Question: at which share of S replaced by Te does the density of MoS2 (R3m) come to 4.9 g/cm³, within 0.1 g/cm³? I answer it with r2SCAN+rVV10 calculations in VASP. I have no settings other than 0, 12.5, 62.5, 75 and 100 % to work with.

Starting point 62.5 %. Result: 6.6 g/cm³. Too high, direction unknown. I try 12.5 % and get 5.3 g/cm³.

Closer, not there yet. I continue to 0 % and get 4.9 g/cm³. This is close enough to 4.9 g/cm³. The search ends after three runs.